This search looks for the pressure at which the mean nearest-neighbour distance of Ti3TaSi4 (Pmmm) comes to 2.5725 Å, to within 0.0008 Å. PBEsol calculations, run in GPAW 26.7.0. Only 0, 1.5, 3 and 4.5 GPa are open for calculation.

The starting run, at 0 GPa, yields 2.5884 Å.

As pressure usually brings the atoms closer together, a value that is too high calls for a step toward 1.5 GPa. That run gives 2.5828 Å.

Straight-line estimate: 4.3 GPa. Next run at 4.5 GPa, the nearest available, returns 2.5722 Å.

That meets the target of 2.5725 Å within tolerance. Search closed after three runs.